Here the task is to find which biaxial strain in the (10-10) plane gives FeCu (WC type) a density of 8.666 g/cm³, within 0.010 g/cm³, and r2SCAN calculations in VASP 6.6.1 do the work. We're limited here, because the only settings available for a run are -3, -2, -1 and 0 %.

We start at 0 %, which gives 8.422 g/cm³.

The value so far is too low, and since stretching a crystal usually lowers its density, the next setting to try is -1 %, which gives 8.518 g/cm³.

Drawing a straight line through the last two points puts the target near -2.5 %, so we go to -3 %, the closest available setting, and get 8.667 g/cm³.

This lands close enough to 8.666 g/cm³, so we are done after three runs.